## Tuning the volume per atom of In4CN3 (Pm-3m) by share of In replaced by Zr

To establish the share of In replaced by Zr at which the volume per atom of In4CN3 (Pm-3m) equaled 12.30 Å³ to within 0.04 Å³, a series of PBEsol calculations was run in VASP. Only the settings 0, 25, 50, 75 and 100 % were available for the calculations.

The search began at 0 %, which gave 12.80 Å³. An extreme setting was used first, and its result was too high. This left settings on one side only. Of these, 25 % was calculated next, with a result of 12.74 Å³. The last step went in the right direction but not far enough, so the next run was made further on, at 75 %. It gave 12.30 Å³. With this value within the tolerance, the search ended.

The runs were performed in the sequence given in the following table.

```
share replaced (%)  volume per atom (Å³)
0                                  12.80
25                                 12.74
75                                 12.30
```